Our task is to find the share of In replaced by Al at which GaIn3P4 (Pm) has a Poisson's ratio of 0.2723, within 0.0010. We shall do this by running PET-MAD-S 1.6 calculations in UPET. Runs are possible at 0, 33.3, 66.7 and 100 %, and at no other settings in between or beyond these.

The first run, at 66.7 %, gives 0.2662. Too low, then. One run alone does not show the direction, so we also run at 100 %, which gives 0.2514. The last step went the wrong way, so we try 0 %, on the other side. It gives 0.2808. A straight line through the last two runs reaches the target at about 29 %. The nearest setting available is 33.3 %, which gives 0.2728. This is near enough to 0.2723, so we stop after four runs.